Take LuYZrTa (Pmm2). Which pressure gives it a Fermi velocity of 2.975 ×10⁵ m/s, to within 0.020 ×10⁵ m/s? We'll find out by running PBEsol in VASP 6.6.1. Runs are possible at 0, 2, 4 and 8 GPa. That's the full list.

Let's begin at 0 GPa. We get 2.542 ×10⁵ m/s. The first run used the extreme setting. Its value came out too low. That leaves one direction. We try 2 GPa and get 2.641 ×10⁵ m/s.

Draw a straight line through the last two runs. It hits the target at about 8.7 GPa. The nearest setting we can use is 8 GPa. There we get 2.980 ×10⁵ m/s. That is close enough to 2.975 ×10⁵ m/s. The search is done after three runs.